This search runs through 14 crystals that contain cadmium one at a time, calculating the formation energy with r2SCAN in GPAW 26.7.0, until one gives -1.6701 eV/atom within 0.0400 eV/atom.

The mean atomic mass of every candidate is already known and is listed below.

```
candidate,structure,mean atomic mass (u)
MgCdSi2As2P2,C2,51
Zn2CdSe3,P3m1,80
In2CdGeBi4,I-42m,156
MgCdSe2,P3m1,74
ZnCdTe2,R-3m,108
CdPbTe2,I4/mcm,144
ScCd2Ru,Heusler,93
Cd2SiH2O5,Imm2,33
In2CdSe3S,P1,87
Cd8TeSe7,C2/m,99
Cd6Te4SeS,Cm,108
Mg2ZnCdHg2Te6,Pmn2_1,116
Cd4Te2SeS,P-42m,102
CdTe,P3_121,120
```

The search is guided by earlier results for crystals that contain cadmium, in which a higher mean atomic mass mostly came with a higher formation energy.

For CdTe, the first candidate, the formation energy is -0.4654 eV/atom. Above target, so the next candidate is Cd2SiH2O5, with a lower mean atomic mass of 33 u. It gives -1.6668 eV/atom. This matches -1.6701 eV/atom within the tolerance. The search ends here.